Search over biaxial strain in the (0001) plane for the elastic constant C12 of Al2AsP (P3m1)

This search looks for the biaxial strain in the (0001) plane that gives Al2AsP (P3m1) an elastic constant C12 of 55 GPa, with a tolerance of 1 GPa. All runs use PBEsol in Quantum ESPRESSO 7.5. Runs are available only at 0, +1.2, +2.4 and +3.6 %.

Starting at +2.4 % gives a value of 43 GPa.

Too low, but the direction is not yet known, so the next run is at 0 %. It gives 55 GPa. The value is close enough to the target, so no further run is needed. The search took two runs.